Target: a mean nearest-neighbour distance of 2.065 Å, within 0.010 Å, for one of 12 crystals that contain carbon. Calculations are done one at a time with PBEsol in CP2K 2026.2.

Candidates with their known mean atomic mass:

```
candidate    structure  mean atomic mass (u)
Si9C               I-4                  26.5
AlW2C         P6_3/mmc                 101.7
NbSi2C3           P3m1                  30.9
Nb3Si4Ge2C5         Cm                  42.6
ZrHfCN              Cm                  73.9
Ta3CN2            Amm2                  97.1
TiTaSi2C4         P3m1                  41.6
Nb4CN3            Cmmm                  53.2
In2Ni6C          Fm-3m                  66.0
HfTi2CN2          Immm                  52.4
SiGe3C2           P3m1                  45.0
Si2Pb3C3          P3m1                  89.2
```

Guide for the choice: in earlier results for crystals that contain carbon, mean atomic mass and mean nearest-neighbour distance mostly rise together. First candidate: TiTaSi2C4, with a mean nearest-neighbour distance of 1.939 Å. To bring the value up, In2Ni6C is chosen (mean atomic mass 66.0 u, higher). Result: 2.070 Å. It meets the target of 2.065 Å. This is the crystal sought.